Using r2SCAN in VASP, we looked for the share of In replaced by Sc at which the Debye temperature of InN (rock salt) equals 566 K to within 20 K. Runs are only possible at the following settings: 0, 25, 50, 75 and 100 %.

The first run, at 75 %, gives 749 K. The value is too high, and one run cannot show which direction helps, so we add a run at 100 %, giving 912 K. A linear estimate based on the last two runs suggests about 47 %, so the next run is at 50 %, which comes out at 637 K. Since the last run approached the target without reaching it, we move on to 25 % and obtain 560 K. This meets the tolerance, and the search is finished.